## Locating a crystal with a given bulk modulus among crystals of space group P1

Here, 10 crystals of space group P1 are candidates. One of them should have a bulk modulus of 108.6 GPa, within 4.0 GPa. The candidates are calculated one by one with SevenNet-0, using SevenNet 0.13.0. Earlier work provides volume per atom for each candidate, as listed in the following table.

```
candidate      volume per atom (Å³)
TiSi2GeN4O2                    13.6
SiGe2SnO8                      18.0
TiSiGe2N4O2                    14.3
Ge3Se4O2                       24.7
MgSiGeSnN4                     13.0
Mg3Si2Ge2SnN8                  12.2
Al4B4Sb2As5P                   19.0
Y2TaNbO8                       12.4
NaLi7HfO6                       9.8
Al4B4Sb2AsP5                   17.8
```

Earlier results for crystals of space group P1 show that those with a larger volume per atom mostly have a lower bulk modulus. This is used to guide the choice.

The first candidate is TiSiGe2N4O2. Its bulk modulus comes out as 88.6 GPa.

The value is too low. The next candidate, Mg3Si2Ge2SnN8, has a smaller volume per atom (12.2 Å³). For it, 130.4 GPa is obtained.

From a straight line through the last two results, about 13.3 Å³ is expected for the volume per atom. TiSi2GeN4O2 is nearest among those left, with 13.6 Å³. It gives 104.7 GPa.

This crystal is accordingly the one looked for, and no further crystals are examined.